Among 11 films that contain strontium, which one reaches an ionisation energy of 3.98 eV, within 0.10 eV? We calculate the ionisation energy with PBEsol in SIESTA, candidate by candidate.

Previous calculations already give one property for each candidate. That property is the band gap. The table shows it.

\begin{tabular}{lrrr}
\hline
candidate & crystal structure & film & band gap (eV) \\
\hline
BaSrI2F2(11-20) & R-3m & 4.3 Å & 3.8 \\
SrSnS3(010) & Pnma & 5.8 Å & 1.6 \\
SrAl2Si2(11-20) & P-3m1 & 4.2 Å & 0.6 \\
SrLi4P2(10-10) & R-3m & 6.1 Å & 0.3 \\
SrMg2Bi2(11-20) & P-3m1 & 9.6 Å & 0.8 \\
SrHfO3(100) & I4/mcm & 11.4 Å & 4.0 \\
Sr2MgH6(10-10) & – & 9 Å, H at the surface & 2.0 \\
Sr2Si(010) & Pnma & 10.3 Å & 0.5 \\
SrZn2Sb2(10-11) & P-3m1 & 10.4 Å & 0.4 \\
SrMgO2(001) & Pnma & 10.8 Å & 3.0 \\
Sr2MgH5I(10-10) & – & 9 Å, I at the surface & 1.8 \\
\hline
\end{tabular}

Earlier results on films that contain strontium help here. Where the band gap is larger, the ionisation energy is mostly higher. The next candidate is chosen on this basis.

1. First candidate: SrAl2Si2(11-20), with an ionisation energy of 3.84 eV.
2. The result is too low. SrMg2Bi2(11-20) has a larger band gap, namely 0.8 eV. It comes out at 3.85 eV.
3. Too low. The next choice is SrSnS3(010), whose band gap is larger, at 1.6 eV. Its result is 6.03 eV.

The search ends here without a match. From the results so far and the rule that guided the search, the wanted crystal should have a band gap between 0.8 eV and 1.6 eV. None of the untried candidates has a band gap in that range. The closest result was that of SrMg2Bi2(11-20), at 3.85 eV.